ZnHgSe2 (P3m1): pressure needed for a given lattice parameter c

Goal: find the pressure at which the lattice parameter c of ZnHgSe2 (P3m1) reaches 27.7310 Å, within 0.0300 Å. Calculated with PET-OMat-S in UPET. We can compute at 0, 1.5, 3 and 4.5 GPa and at no other settings.

At 0 GPa the value is 27.9659 Å.

The result is too high. From physics, pressure usually shortens the lattice parameters. So the search goes to 3 GPa. It gives 27.5696 Å.

From a straight line through the last two results: about 1.8 GPa. Nearest setting, 1.5 GPa, gives 27.7505 Å.

This meets the target of 27.7310 Å. Done after three runs.